This record addresses the following question: at which pressure does the volume per atom of CaSiO3 (cubic perovskite) reach 8.65 Å³, within 0.02 Å³? The answer is determined by calculations with N12 in VASP. The search is restricted to the computed settings, namely 0, 3, 6 and 9 GPa.

A first calculation at 0 GPa gives 8.92 Å³. As pressure lowers the volume per atom, and the value obtained so far was too high, the search continued with 6 GPa. The result was 8.71 Å³. A linear estimate from the last two results places the target near 7.7 GPa. The closest setting, 9 GPa, gives 8.61 Å³. Between the adjacent settings 6 GPa and 9 GPa the result passes 8.65 Å³, but neither setting gives a value within the tolerance. The best available is 9 GPa, which gives 8.61 Å³. Interpolating linearly between the two suggests that the target would be reached near 7.8 GPa.